We look for a crystal with a maximum zone-centre phonon frequency without LO shift of 257.1 cm⁻¹, within 9.0 cm⁻¹, among 9 crystals of the CsCl type. Each candidate is calculated separately with r2SCAN, using VASP 6.6.1.

Earlier calculations provide the volume per atom for every candidate. These values are collected in the following table.

| candidate | volume per atom (Å³) |
|---|---|
| LuIr | 18.7 |
| AgSn | 22.1 |
| MgTa | 18.3 |
| GaCo | 11.5 |
| TiFe | 12.7 |
| MgAg | 18.0 |
| LuHg | 23.8 |
| BeCo | 8.5 |
| FePt | 14.2 |

Among crystals of the CsCl type, a larger volume per atom has mostly gone together with a lower maximum zone-centre phonon frequency without LO shift in earlier results, and the search uses this as a guide.

We begin with LuIr, for which the calculation gives 137.8 cm⁻¹.

The result lies below the target, so the next choice is FePt, with a smaller volume per atom of 14.2 Å³. This gives 167.2 cm⁻¹.

To raise the value toward the target, we move to a smaller volume per atom with TiFe, whose volume per atom is 12.7 Å³. Its result is 259.9 cm⁻¹.

This crystal is therefore the one that was looked for, and the search ends here.